**A search through crystals of space group R3 for a wanted effective hole mass**

To find the crystal among 15 crystals of space group R3 whose effective hole mass is 3.032 mₑ, within 0.090 mₑ, the candidates were calculated one by one with the unnamed code at the r2SCAN level.

For each of the candidates, the band gap had already been calculated previously, and the values are listed below.

```
candidate    band gap (eV)
YGaIn2O6               2.8
LuGa3O6                3.6
NaTi2BiO6              3.1
NaHf2BiO6              3.7
NaZr2BiO6              3.7
Al7As6P                1.8
Zn4SiGe3O12            2.9
ZrTiZn2O6              3.5
AlGaIn2S6              1.5
LiTi2BiO6              3.1
Na2Ta2S3O3             1.5
Y2AlGaO6               5.7
MgZnGe2O6              3.8
Mg6Se5S                3.4
HfZn2SiO6              4.2
```

Among crystals of space group R3, previous results suggest that when the band gap is larger, the effective hole mass is mostly larger too, so this relation was used to select candidates. Starting with YGaIn2O6, the effective hole mass comes out as 1.871 mₑ. The value is below the target, so the search moves to a candidate with a larger band gap. This is HfZn2SiO6, whose band gap is 4.2 eV, and it gives 2.997 mₑ. With a result of 2.997 mₑ, HfZn2SiO6 meets the target of 3.032 mₑ, and the search was completed in two runs.